Crystals of space group P4/mmm: selection by density

Among 11 crystals of space group P4/mmm, one with a density of 3.14 g/cm³ (tolerance 0.40 g/cm³) is sought. Candidates are calculated one by one using LDA in VASP. The mean atomic mass is already known for all candidates and is listed as follows.

\begin{tabular}{lr}
\hline
candidate & mean atomic mass (u) \\
\hline
LaMg3 & 52.96 \\
Zr2SbN & 79.55 \\
TiHg & 124.23 \\
Be & 9.01 \\
NaLiICl & 48.07 \\
PtTc & 146.04 \\
NaSc & 33.97 \\
TiAgHg2 & 139.23 \\
ZrB & 51.02 \\
CdPbS2 & 95.93 \\
AuSb3 & 140.56 \\
\hline
\end{tabular}

Among crystals of space group P4/mmm, a higher mean atomic mass has mostly gone with a higher density in earlier results, and the search uses this to choose the next candidate. Run 1: CdPbS2, 7.20 g/cm³. The value exceeds the target. Next is LaMg3, which has a lower mean atomic mass (52.96 u). Result: 3.39 g/cm³. This crystal meets the target, and no further candidates need to be checked.